## Matching a required shear modulus within a set of crystals of space group I4/mmm

For 10 crystals of space group I4/mmm, the shear modulus is calculated with PBEsol in the unnamed plane-wave code, candidate by candidate, until one reaches 73.5 GPa within 3.0 GPa. For each candidate, the formation energy is already known from earlier calculations:

\begin{tabular}{lr}
\hline
candidate & formation energy (eV/atom) \\
\hline
AlCuPd2 & -0.6473 \\
NbNi2Si2 & -0.6563 \\
Ce2CuO4 & -2.7203 \\
Al4CuMo & -0.1843 \\
InAu2 & -0.1575 \\
Ga7In & 0.0373 \\
TiAl4Cu & -0.0088 \\
Al4CuW & -0.1076 \\
Al4CoNiRu2 & -0.6487 \\
TaNi2Si2 & -0.5765 \\
\hline
\end{tabular}

The choice of candidate follows a trend from earlier results for crystals of space group I4/mmm: where the formation energy is higher, the shear modulus is mostly lower.

First calculated is InAu2. Its shear modulus comes out as 18.6 GPa. The result lies below the target. Next is NbNi2Si2, whose formation energy of −0.6563 eV/atom is lower, and the calculation gives 87.2 GPa. A straight line through the last two results puts the target at a formation energy of about −0.5567 eV/atom. Of the remaining candidates, TaNi2Si2 comes nearest, at −0.5765 eV/atom, and gives 83.8 GPa. The result lies above the target. Next is Al4CuMo, whose formation energy of −0.1843 eV/atom is higher, and the calculation gives 71.8 GPa. The value meets the target 73.5 GPa within the tolerance, so this crystal is the result of the search.